# Finding the right biaxial strain in the (0001) plane for a chosen maximum zone-centre phonon frequency without LO shift in AlGaSbAs (R3m)

The task is to find the biaxial strain in the (0001) plane at which AlGaSbAs (R3m) has a maximum zone-centre phonon frequency without LO shift of 330 cm⁻¹, within 1 cm⁻¹, using PBE calculations in GPAW. Here the choice is restricted: a run can be set up at -2, -1, 0, +1 and +2 %, but nowhere else.

Starting at 0 %, the calculation gives 312 cm⁻¹.

With the value too low and no direction yet known, the next calculation goes to +2 %. It returns 307 cm⁻¹.

That move led away from the target. Turning around, a run at -2 % yields 330 cm⁻¹.

Close enough: the search is complete.